Search among crystals of space group P4_2/mnm for a target mean nearest-neighbour distance

This search goes through 9 crystals of space group P4_2/mnm to find a mean nearest-neighbour distance of 1.89 Å within 0.03 Å. The calculations use PBEsol in GPAW, one candidate at a time. The mean atomic mass is available for all candidates and appears in the following table.

| candidate | mean atomic mass (u) |
|---|---|
| GeO2 | 34.88 |
| NiF2 | 32.23 |
| In3Ru | 111.38 |
| NbO2 | 41.63 |
| Ir | 192.22 |
| Al3Ru | 45.50 |
| Tl3Ru | 178.55 |
| Ga3Ru | 77.56 |
| WO2 | 71.95 |

For crystals of space group P4_2/mnm, earlier results link the mean atomic mass to the mean nearest-neighbour distance. Those with a higher mean atomic mass mostly have a larger mean nearest-neighbour distance. The search makes use of this trend. The search starts with In3Ru, which gives 2.65 Å. This result is too high, so the next candidate should have a lower mean atomic mass. It is GeO2, with a mean atomic mass of 34.88 u, and gives 1.89 Å. This crystal is the one that was sought. Its value matches the target of 1.89 Å within the tolerance.